Screening crystals of space group P-6m2 for a target density

We screen 11 crystals of space group P-6m2 for a density of 6.270 g/cm³, within 0.200 g/cm³, calculating one candidate after another with LDA in VASP.

The table lists the known mean atomic mass of every candidate.

| candidate | mean atomic mass (u) |
|---|---|
| HfTi3N4 | 47.3 |
| RbZnCO3F | 32.8 |
| Zr3Ga3In2 | 89.1 |
| Rh3Ru7 | 101.6 |
| InAlN2 | 42.5 |
| B4AsN3 | 20.0 |
| CaPbH4 | 41.9 |
| Al4B4As3PN4 | 28.9 |
| Ca2TeS | 60.0 |
| CsBa2PI2 | 115.4 |
| AlBN2 | 16.5 |

The choice is guided by earlier results for crystals of space group P-6m2: where the mean atomic mass is higher, the density is mostly higher as well. We start with Rh3Ru7, which gives 12.851 g/cm³. The result is too high. Next is Al4B4As3PN4, whose mean atomic mass is lower (28.9 u), giving 3.278 g/cm³. The last two results, joined by a straight line, point to a mean atomic mass of about 51.6 u. The nearest candidate left is HfTi3N4 (47.3 u), which gives 8.134 g/cm³. A straight line through the last two points meets the target at a mean atomic mass of about 40.2 u, so CaPbH4 (41.9 u) is next. It gives 6.365 g/cm³. This is within tolerance of the target, 6.270 g/cm³, so this crystal is the one sought. The search took four runs.